At which biaxial strain in the (10-10) plane the density of Al2GaIn3N6 (P3m1) reaches 5.716 g/cm³, within 0.005 g/cm³, is determined below by a series of r2SCAN calculations in VASP 6.6.1. The available runs are restricted to the settings 0, +0.5, +1 and +1.5 %.

The first run, at 0 %, gives 5.817 g/cm³. It is known that stretching a crystal usually lowers its density. With the present value too high, the appropriate next setting is +1 %, and it gives 5.748 g/cm³. The last two results, joined by a straight line, reach the target at roughly +1.46 %. At +1.5 %, the nearest available setting, the result is 5.713 g/cm³. This lies within the tolerance, and the search is complete after three runs.